# Tuning the band gap of GaBAs2 (P-4m2) by biaxial strain in the (001) plane

Task: find the biaxial strain in the (001) plane at which the band gap of GaBAs2 (P-4m2) reaches 0.392 eV, within 0.030 eV. Calculations with MS2 in VASP 6.6.1 answer this. Runs are possible only at -2, -1, 0, +1 and +2 %.

A first calculation at 0 % returns 0.693 eV. Too high so far. With a single point the direction is unknown, so +2 % is tried next, giving 0.960 eV. The last two results, joined by a straight line, point to about −2.3 %. At −2 %, the closest setting, the value is 0.404 eV. Close enough to 0.392 eV. The search stops after three runs.